# Finding the biaxial strain in the (110) plane that gives ZnGeP2 (I-42d) the wanted mean nearest-neighbour distance

We looked for the biaxial strain in the (110) plane at which the mean nearest-neighbour distance of ZnGeP2 (I-42d) comes to 2.332 Å, give or take 0.001 Å. All runs were done with GAM in VASP 6.6.1. We only have calculations at -1.5, -1, -0.5 and 0 %, so those are the settings to choose from.

We start at 0 %, which gives 2.356 Å.

So far the result is too high. We know that stretching a crystal usually moves its atoms apart, so the search moves to -0.5 %. That run gives 2.348 Å.

The last two points, joined by a straight line, hit the target at about -1.50 %. At -1.5 %, the nearest setting on offer, the result is 2.332 Å.

This is close enough to the target of 2.332 Å, and the search ends after three runs.

Below is every run from this entry, sorted by when it was made.

\begin{tabular}{lr}
\hline
strain (\%) & mean nearest-neighbour distance (Å) \\
\hline
0 & 2.356 \\
-0.5 & 2.348 \\
-1.5 & 2.332 \\
\hline
\end{tabular}